For SiS2 (P3_221), we look for the pressure at which the band gap comes to 2.340 eV within 0.020 eV. All runs use r2SCAN-L and are done in VASP. Runs can be done at 0, 1.5, 3 and 4.5 GPa, but not at any setting in between or beyond.

The first run, at 1.5 GPa, gives 2.539 eV. Since the result is too high and the direction is not yet known, we make a second run at 0 GPa. The result is 2.643 eV. Drawing a straight line through the last two points puts the target near 4.4 GPa, so we run at 4.5 GPa, the closest setting available, and get 2.333 eV. That falls close enough to 2.340 eV, and the search is done.